Finding the biaxial strain in the (100) plane that gives HfTiN2 (P4/mmm) a chosen strain normal to the plane

The task is to find the biaxial strain in the (100) plane at which HfTiN2 (P4/mmm) has a strain normal to the plane of -0.34 %, within 0.06 %, using PBEsol in VASP. Calculations are available only at -1, -0.5, +0.5 and +1 %.

A first run at +1 % yields -0.60 %. -0.5 % comes next and gives 0.31 %. It was chosen because the value so far is too low and a crystal that is stretched in a plane usually gets thinner across it. A straight line through the last two runs reaches the target at about +0.57 %. The nearest available setting, +0.5 %, gives -0.30 %. This meets the target of -0.34 % within the tolerance after three runs.